## Finding the strain along [001] under uniaxial stress that gives ScInN2 (P4/mmm) the wanted minimum direct gap

Let's find, for ScInN2 (P4/mmm), the strain along [001] under uniaxial stress at which the minimum direct gap is 1.43 eV, allowing 0.01 eV either way. The calculations are done with G0W0@PBE in VASP 6.6.1. One thing to keep in mind is that the structures were relaxed beforehand with a different method, PBEsol. Here the choice is fixed in advance: a run is possible at 0, +1, +2 and +3 % and at no other setting.

At 0 %, the first calculation comes out at 1.51 eV.

Look at where we started: an end of the range, and the value was already too high. Only one direction is left, so we go to +1 %, which gives 1.46 eV.

A straight line through the last two runs hits the target at about +1.6 %. The nearest available setting is +2 %, and there we get 1.41 eV.

No available setting works. The target of 1.43 eV lies between the results for +1 % and +2 %, two neighbouring settings, yet both miss the tolerance. Of the two, +2 % is closest with 1.41 eV. Drawing a line between them, we would hit the target near +1.6 %.